**A search over pressure for a chosen volume per atom of PdTe2 (CdI2 type)**

This search concerned the pressure needed for PdTe2 (CdI2 type) to reach a volume per atom of 24.57 Å³, within 0.10 Å³. The volume per atom was calculated with rSCAN, using VASP. Runs were possible at 0, 1.5, 3 and 6 GPa and at no intermediate or further settings.

A first run was made at 0 GPa and gave 25.21 Å³. The value so far was too high. Since pressure lowers the volume per atom, the next run used 1.5 GPa, which gave 24.52 Å³.

That value was close enough to 24.57 Å³, and no further runs were made. In total the search took two runs. By interpolation between the runs, the value of exactly 24.57 Å³ would have been obtained at about 1.39 GPa.